For NaYAsBr (R3m), the pressure is sought at which the volume per atom equals 22.286 Å³ to within 0.200 Å³. Each run uses LDA in the unnamed code. The available settings are limited to 0, 2, 4, 6 and 8 GPa.

The first run, at 0 GPa, gives 25.292 Å³. Given that pressure lowers the volume per atom and that the present value is too high, the next run uses 2 GPa. Its result is 23.966 Å³. Drawing a straight line through the last two results gives about 4.5 GPa for the target. We use 4 GPa, the nearest available setting, and obtain 22.980 Å³. A linear estimate from the last two runs places the target near 5.4 GPa. The closest setting that can be run is 6 GPa, and it gives 22.186 Å³. This run is within the tolerance, and the search concludes after four runs.